# Finding a crystal with a chosen work function among films with (100) faces

The question is which of 14 films with (100) faces reaches a work function of 4.849 eV, to within 0.100 eV. Each candidate is calculated in turn using r2SCAN+rVV10 in the unnamed code. Earlier calculations give the following values of mean nearest-neighbour distance for the candidates.

```
candidate,crystal structure,film,mean nearest-neighbour distance (Å)
Al5CoRu(100),–,"9 Å, Ru at the surface",2.461
TiSi(100),Pnma,16.3 Å,2.457
Ti2In5(100),P4/mbm,5.0 Å,2.858
IrO2(100),rutile,6.8 Å,1.941
ThCoSi3(100),I4mm,12.4 Å,2.398
Sr2Ca2BiSbO(100),I4mm,11.9 Å,2.739
Hf2TaSi2(100),P4/mbm,10.2 Å,2.574
NiGe(100),Pnma,8.0 Å,2.342
CoAuSi2(100),Pmn2_1,5.2 Å,2.258
ThRu2Ge2(100),I4/mmm,8.5 Å,2.547
RuWO4(100),–,"10 Å, O at the surface",1.915
YRh2Ge2(100),I4/mmm,6.1 Å,2.533
Al5CoCu(100),–,"9 Å, Cu at the surface",2.476
TaWMo(100),I4mm,9.5 Å,2.658
```

Among films with (100) faces, a larger mean nearest-neighbour distance has mostly come with a smaller work function in earlier results. The search used this to decide which candidate to try. For the first candidate, Hf2TaSi2(100), the result is 4.068 eV. Because this is too low, we move to a smaller mean nearest-neighbour distance and calculate NiGe(100), whose mean nearest-neighbour distance is 2.342 Å. This gives 4.829 eV. This crystal is therefore the one the search was looking for.